## Biaxial strain in the (001) plane and the volume per atom of CaIn2Si2 (P4mm)

This section asks one question. What biaxial strain in the (001) plane gives CaIn2Si2 (P4mm) a volume per atom of 28.59 Å³, within 0.03 Å³? Runs with MACE-MPA-0 in MACE settle it. We can compute results at 0, +1, +2 and +3 %, and at no other setting.

The first run, at 0 %, gives 28.38 Å³. The value so far is too low. It is known that stretching a crystal usually gives it more volume. The next run therefore used +2 % and gave 28.70 Å³. Drawing a straight line through the last two results gives about +1.3 %. The run at +1 %, the nearest setting, yields 28.53 Å³. The search ends without a match. The settings +1 % and +2 % are neighbours, and the target of 28.59 Å³ lies between their results. Neither result is within the tolerance. The closest is +1 %, with 28.53 Å³. A straight line between the two results reaches the target at about +1.4 %.